Screening crystals of three elements by band gap

The aim is to find, among 11 crystals of three elements, one with a band gap of 2.537 eV, within 0.100 eV. Candidates are calculated one by one with LDA in CP2K. The crystal structures were relaxed beforehand with r2SCAN. The mean atomic mass is already known for every candidate:

```
candidate  structure  mean atomic mass (u)
Si5Ge3C4          Pm                 33.86
Mg2ZnO3        P-6m2                 27.00
CaZnO2           R3m                 34.36
Hg5Se2S3       I-4m2                125.71
ScAlN2          P3m1                 24.99
Ga5Sb3P2         R3m                 77.58
ZrTiO4          P2_1                 33.85
La2SO2         P-3m1                 68.38
Al5InAs6        P3m1                 58.27
Zn5TeS4        I-4m2                 58.27
LaY2Cd3        P-3m1                108.99
```

In earlier results for crystals of three elements, those with a higher mean atomic mass mostly have a smaller band gap. The choice of candidate follows this trend. The first run, on CaZnO2, yields 2.215 eV. Too low, so the search moves to a lower mean atomic mass and takes ScAlN2 (24.99 u), which yields 3.092 eV. Drawing a straight line through the two latest points gives a mean atomic mass near 30.92 u, so ZrTiO4 (33.85 u) is next. It gives 2.543 eV. This crystal is the one sought, and the search ends.